For BeCdSeS (P3m1), the biaxial strain in the (0001) plane is to be found at which the density equals 4.805 g/cm³ within 0.008 g/cm³. Runs are made with PBEsol in Quantum ESPRESSO. The available settings are restricted to -2.25, -1.5, -0.75 and 0 %.

Starting at 0 %, the calculation yields 4.698 g/cm³. Because stretching a crystal usually lowers its density, a value that is too low indicates on which side the search should continue. Accordingly, −1.5 % is tried next, and 4.804 g/cm³ is obtained. With this result inside the tolerance, the search is complete after two runs.